# Screening crystals that contain platinum for a target Young's modulus

We search 12 crystals that contain platinum for one with a Young's modulus of 155.6 GPa (to within 4.0 GPa), calculating candidates one by one with SevenNet-0 in SevenNet. The table below lists the formation energy for every candidate, taken from earlier calculations.

```
candidate      structure  formation energy (eV/atom)
Fe2CoPtB2             Cm                     -0.2448
Fe2CoPt             Pmmm                     -0.1120
FeNi6Pt             Cmmm                     -0.0092
CoNi2Pt2Si4         P3m1                     -0.4146
Cr5Ni4Pt          P4/mmm                      0.0186
PdPt3         Cu3Au type                     -0.0299
Al6NiCuPt2          P3m1                     -0.7299
CoNi2PtSi8            Cm                     -0.4243
PdPtTe2            P-3m1                     -0.3454
NiPt3Si4          P2_1/m                     -0.6302
Nb3Pt2Mo3            R32                     -0.3836
Li2Pt4BiAsO8        P4mm                     -0.9771
```

We are guided by a trend from earlier results for crystals that contain platinum: a higher formation energy mostly comes with a higher Young's modulus.

We start with NiPt3Si4, which gives 90.5 GPa.

Since the value falls short, we try Fe2CoPt, whose formation energy is higher at -0.1120 eV/atom. It gives 138.2 GPa.

The value is too low, and FeNi6Pt, having a higher formation energy of -0.0092 eV/atom, is therefore examined. It gives 153.6 GPa.

The search ends here, since this crystal is the one that matches 155.6 GPa.